# Finding the strain along [0001] under uniaxial stress at which CoNi4Si10 (R-3m) reaches a target transverse strain

The transverse strain of CoNi4Si10 (R-3m) is to be brought to -0.36 %, within 0.04 %. The required strain along [0001] under uniaxial stress is found by runs with PBE, done in Quantum ESPRESSO. Runs are possible only at -1.5, -0.75, +0.75 and +1.5 %.

First, -1.5 % is tried. It gives 0.39 %.

+0.75 % is chosen next. The reason is that the current value is too high and a crystal that is stretched in one direction usually shrinks across it. The run at +0.75 % gives -0.17 %.

By a linear estimate, about +1.51 % is needed. This is rounded to +1.5 %. There, -0.37 % is obtained.

This lies within the tolerance of the target. The search is finished after three runs.